## Finding the strain along [010] under uniaxial stress that gives WMoN2 (C2/m) a wanted density

We want the density of WMoN2 (C2/m) to be 12.93 g/cm³, within 0.01 g/cm³, and vary the strain along [010] under uniaxial stress to get there. The calculations use PBEsol in VASP 6.6.1. Possible runs are restricted to the settings 0, +0.8, +1.6 and +2.4 %.

A first calculation at +2.4 % gives 12.77 g/cm³. Current value: too low. Because stretching a crystal usually lowers its density, the search moves toward +0.8 %. Result: 12.87 g/cm³. From the last two results, a straight line meets the target at roughly −0.16 %. The run at 0 %, the closest available, gives 12.93 g/cm³. The result falls within the tolerance. No further runs are needed.